Consider C (P6_3/mmc). Calculations with LDA in Quantum ESPRESSO are used to find the strain along [0001] under uniaxial stress at which its birefringence equals 0.026, to within 0.003. The crystal structures used here had been relaxed beforehand with another method, PBEsol. Only the settings -0.8, 0, +0.8 and +1.6 % are open to calculation, so the search proceeds over this list alone.

The first run, at 0 %, gives 0.044.

This is too high, and a single run does not tell us which way to go, so we make a second run at +1.6 %. It gives 0.086.

If the last two results are joined by a straight line, the target falls at about −0.69 %. We calculate at −0.8 %, the available setting nearest to it, and get 0.026.

That is close enough to 0.026 to meet the tolerance, and the search is therefore finished.